This entry seeks the biaxial strain in the (0001) plane at which PrCd3 (R-3m) has a density of 7.845 g/cm³. A deviation of 0.020 g/cm³ is accepted. The runs use PBE in VASP. Only the settings -1, 0, +1 and +2 % are available for runs.

The first run, at 0 %, gives 7.944 g/cm³.

The value so far is too high. It is known that stretching a crystal usually lowers its density. The next setting is chosen on the side this points to. That setting is +2 %. It gives 7.697 g/cm³.

By a linear estimate, the target lies near +0.8 %. The next run uses +1 %, which is nearest. It gives 7.839 g/cm³.

This value counts as a match for the target of 7.845 g/cm³. The search ends here.